**Choosing the share of Te replaced by S that gives YTlTe2 (R-3m) a target volume per atom**

For YTlTe2 (R-3m), we look for the share of Te replaced by S at which the volume per atom comes to 29.3 Å³, allowing a deviation of 0.5 Å³. Each run uses PBEsol in Quantum ESPRESSO. Calculations are available only at the following settings: 0, 25, 50, 75 and 100 %.

At 100 %, the first result is 25.0 Å³. Since the opening run sat at an end of the available settings and fell short of the target, the search can move in one direction only. The next candidate is 75 %, which yields 26.9 Å³.

The linear estimate from the last two runs is about 43 %. Taking the nearest setting, 50 %, we find 28.4 Å³. Fitting a straight line to the last two results puts the target at roughly 35 %. Running at 25 %, the nearest setting, gives 30.8 Å³. Since 25 % and 50 % are neighbours and their results straddle 29.3 Å³ without either falling within the tolerance, no available setting fits. The best we can do is 50 %, at 28.4 Å³. Drawing a straight line between the two results, the target is reached at about 41 %.